Which of 9 crystals of space group I4/mmm has a net spin moment per atom of 0.84 μB, within 0.05 μB? We calculate the net spin moment per atom of one candidate at a time with TPSS in VASP. A prior relaxation with PBE fixes the crystal structures used here. From earlier calculations, the density of states near the Fermi level of each candidate is known. The values are as follows.

| candidate | DOS within 0.2 eV of the Fermi level (states/eV per atom) |
|---|---|
| FeCo2Pt2 | 0.83 |
| CrCd2O4 | 0.32 |
| Ni2Pt | 1.40 |
| Hf2VN3 | 0.34 |
| LaMn2Ge2 | 0.64 |
| FeCo2Pd2 | 0.77 |
| Hf2CrN3 | 0.35 |
| FeCo2Ni2 | 1.09 |
| CrHg2O4 | 0.31 |

For crystals of space group I4/mmm, earlier results link the two properties: where the density of states near the Fermi level is higher, the net spin moment per atom is mostly larger too. That pattern steers the search.

1. First up is CrHg2O4, yielding 0.16 μB.
2. Since the value lies below the target, we choose FeCo2Pd2 for its higher density of states near the Fermi level, 0.77 states/eV per atom. Its result is 1.40 μB.
3. A straight line through the last two results puts the target at a density of states near the Fermi level of about 0.56 states/eV per atom. Of the remaining candidates, LaMn2Ge2 comes nearest with 0.64 states/eV per atom, and it gives 0.84 μB.

This is the crystal the search is after, found after three runs.